# Finding the biaxial strain in the (0001) plane that gives LiGaS2 (P-3m1) a chosen strain normal to the plane

For LiGaS2 (P-3m1), the strain normal to the plane depends on the biaxial strain in the (0001) plane. The search seeks a strain normal to the plane of −0.60 %, within 0.10 %. The calculations use ABINIT with PBEsol. Calculations are available only at -3, -1.5, +1.5 and +3 %.

At −1.5 %, the first result is 0.60 %. The result so far was too high. Since a crystal that is stretched in a plane usually gets thinner across it, the next run used +3 %. It gave −1.17 %. A straight line through the last two runs reaches the target at about +1.6 %. The nearest available setting is +1.5 %. It gives −0.60 %. The value is within the tolerance of the target, so the search stopped.